A band gap of 2.4 eV, within 0.1 eV, is sought among 8 crystals that contain zirconium. For this purpose, the candidates are calculated individually with VASP at the SG4 level.

The candidates are listed below together with their volume per atom, taken from earlier calculations.

| candidate | structure | volume per atom (Å³) |
|---|---|---|
| ZrHf3Si3Ge | Pm | 17.0 |
| ThZrTiO6 | Cm | 13.6 |
| Zr2Hf2SeS7 | Cm | 22.6 |
| ZrTiO4 | I-4m2 | 12.8 |
| Ba2ZrTiO6 | Fm-3m | 13.5 |
| ZrTaV2Ge2 | P4mm | 15.7 |
| ZrSiO4 | I4_1/amd | 10.9 |
| ZrTa3Si3Ge | Pm | 15.8 |

Candidates were chosen with reference to earlier results for crystals that contain zirconium, which show that a larger volume per atom mostly goes with a smaller band gap. The search is started with ZrSiO4, which gives 4.7 eV. With the result above the target, ZrTa3Si3Ge is selected next for its larger volume per atom of 15.8 Å³. This yields 0.0 eV. A linear estimate from the two most recent results points to a volume per atom of about 13.3 Å³. The nearest remaining candidate is Ba2ZrTiO6, with 13.5 Å³, for which 2.4 eV is obtained. This crystal is thus the one sought, and no further candidates were calculated. In total, three runs were made.